Question: at which pressure does the lattice parameter c of Ca2Ge (P6_3/mmc) reach 6.7842 Å, within 0.0200 Å? Calculations with PBEsol in GPAW 26.7.0 are used to answer it. For this search, runs are limited to 0, 2, 4 and 8 GPa.

Starting point: 0 GPa, with a result of 6.9285 Å.

4 GPa is chosen next because the value so far is too high and pressure usually shortens the lattice parameters. It gives 6.6448 Å.

By a linear estimate through the last two points, the target lies at about 2.0 GPa. The next run uses 2 GPa and yields 6.7710 Å.

The result matches 6.7842 Å within the tolerance. The search ends here.